# Pressure needed to reach a target density in NaLaZr2O6 (Pmm2)

At which pressure does the density of NaLaZr2O6 (Pmm2) reach 5.13 g/cm³, within 0.02 g/cm³? This is answered here by calculations with SevenNet-0 in SevenNet 0.13.0. Keep in mind that runs exist only for 0, 3, 6 and 9 GPa, so the answer must be one of these settings.

A first calculation at 9 GPa yields 5.32 g/cm³.
The value so far is too high. Since pressure raises the density, the next setting to try is 3 GPa, which gives 5.12 g/cm³.
The value is within the tolerance, which completes the search after two runs.